# Screening crystals of two elements for a target density

Calculations with PBE in VASP were made, one candidate at a time, to find which of 9 crystals of two elements reached a density of 3.50 g/cm³, within 0.30 g/cm³.

Each candidate's mean atomic mass was available in advance and is shown in the table below.

```
candidate         mean atomic mass (u)
Li2B3 (P-6m2)                      9.3
Ge3N (Fm-3m)                      58.0
Sb2S (Pn-3m)                      91.9
IrSe2 (fluorite)                 116.7
Ti4Ta (Im-3m)                     74.5
PtGe (Pm-3m)                     133.9
Bi3O (P1)                        160.7
NaAu (Cm)                        110.0
SiO2 (P-42_1m)                    20.0
```

In selecting candidates, I relied on the trend found earlier for crystals of two elements: those with a higher mean atomic mass mostly showed a higher density.

First, NaAu was calculated, with a result of 6.59 g/cm³. To bring the value down, the search moved to a lower mean atomic mass: Ti4Ta, with 74.5 u, gave 5.75 g/cm³. The result was too high. A candidate with a lower mean atomic mass was therefore chosen, SiO2 at 20.0 u, and it gave 4.13 g/cm³. Since the result was too high, the next candidate was chosen with a lower mean atomic mass. This was Li2B3 (9.3 u), which gave 1.22 g/cm³. No candidate was found to meet the requirement. From the computed values and the search rule, the mean atomic mass of the wanted crystal was expected to lie between 9.3 u and 20.0 u. None of the candidates not yet calculated fell there. The best result remained 4.13 g/cm³, obtained for SiO2, after four runs in total.